For Ti2Si3C5 (P3m1), the strain along [0001] under uniaxial stress is sought at which the volume per atom equals 11.358 Å³ to within 0.006 Å³. The runs are done with PBEsol in the unnamed plane-wave code. The available settings are limited to -1, -0.5, 0, +0.5 and +1 %.

A first calculation at 0 % yields 11.314 Å³. It is known that stretching a crystal usually gives it more volume. The value so far being too low, +1 % was chosen next and gave 11.374 Å³.

A linear estimate from the last two results puts the target near +0.73 %. The closest setting is +0.5 %, which gives 11.344 Å³. No available setting meets the target of 11.358 Å³. The results for the neighbouring settings +0.5 % and +1 % bracket it, but both lie outside the tolerance. +0.5 % comes closest, at 11.344 Å³. A straight line between the two results crosses the target near +0.73 %.